### Finding the biaxial strain in the (0001) plane that gives Si3Ge (R3m) its target mean nearest-neighbour distance

We want the biaxial strain in the (0001) plane at which the mean nearest-neighbour distance of Si3Ge (R3m) comes to 2.3706 Å, give or take 0.0010 Å. Calculations with SevenNet-l3i5 in SevenNet 0.13.0 should tell us. The settings available for runs are -1.5, -0.75, 0, +0.75 and +1.5 %, and only those.

At 0 %, the first result is 2.3834 Å. So far the result is too high. We know that stretching a crystal usually moves its atoms apart, so that points to -1.5 % as the next setting. It gives 2.3708 Å. That result is within the tolerance, which wraps up the search after two runs.